The task is to find, among 16 crystals that contain zinc, a crystal whose volume per atom is 29.8 Å³, within 0.6 Å³. Each candidate is calculated in turn with PET-OMAD-S+D3(BJ) as implemented in UPET.

Each candidate's mean atomic mass is available beforehand and is shown below.

| candidate | mean atomic mass (u) |
|---|---|
| ZnGa2S4 (spinel) | 47.58 |
| BaZn2As2 (Pnma) | 83.59 |
| ZnCd3TeSe2S (Pm) | 90.03 |
| MgZn2CdTe4 (Pm) | 97.23 |
| CdZnS2 (P-4m2) | 60.48 |
| ZnCdHgTe3 (Imm2) | 126.86 |
| ZnCd2HgS4 (P3m1) | 77.38 |
| Zn7Se3S4 (R3m) | 58.77 |
| Mg3ZnS4 (Pm-3m) | 33.32 |
| Zn6Te5Se (P3m1) | 92.44 |
| Li2Zn2AsP (P-4m2) | 41.76 |
| Zn2Cd2TeS3 (P3m1) | 72.42 |
| ZnSe (NiAs type) | 72.18 |
| ZnHgTeSe (P3m1) | 118.14 |
| Zn3Hg2Te5 (I-4m2) | 123.53 |
| MgZnW2O8 (P2) | 48.78 |

For crystals that contain zinc, earlier results indicate that the volume per atom is mostly larger when the mean atomic mass is higher. The search makes use of this.

For ZnSe, the first candidate, the volume per atom comes out as 17.8 Å³.

Since the result is too low, the next candidate should have a higher mean atomic mass. We choose Zn3Hg2Te5, with 123.53 u, and obtain 29.4 Å³.

No further crystals need to be examined, since this one meets the target within the tolerance.